Tuning the band gap of Ga2O3 (corundum) by biaxial strain in the plane normal to [001]

Using the unnamed code with PBEsol, the search determines the biaxial strain in the plane normal to [001] at which the band gap of Ga2O3 (corundum) equals 2.82 eV, within a tolerance of 0.01 eV. The available settings are -2.25, -1.5, -0.75 and 0 %, and runs at any other setting are not possible.

Starting at 0 %, the workflow obtains 2.70 eV. With the starting setting at the edge of what is available and its result below the target, the search can only proceed in one direction. It moves to -0.75 %, where the calculation returns 2.81 eV. The result is within the tolerance, so the workflow accepts it and stops the search.